The aim is to find the pressure at which Hf2TiO6 (Immm) has a volume per atom of 9.999 Å³ (tolerance 0.020 Å³). Calculations were run with PBE in CP2K. The available settings are limited to 0, 2, 4 and 8 GPa.

Run 1 is at 0 GPa and gives 10.299 Å³. The value so far is too high. Since pressure lowers the volume per atom, the next run used 4 GPa, which gave 10.141 Å³. On a straight-line estimate the target falls at about 7.6 GPa, so the next run is at the nearest setting, 8 GPa. It gives 9.995 Å³. The value is accepted, being within the tolerance, and the search ends.